The lattice parameter a of Li2SiPb (P6_3/mmc) should come to 4.892 Å, within 0.003 Å. The pressure that achieves this is sought with PW91 in SIESTA. The available settings are 0, 0.5, 1 and 2 GPa, and nothing in between can be run.

Starting at 0 GPa yields 4.925 Å.

So far the result is too high, and pressure usually shortens the lattice parameters. That points to 1 GPa, which gives 4.891 Å. That is within the tolerance of the target, so the search ends.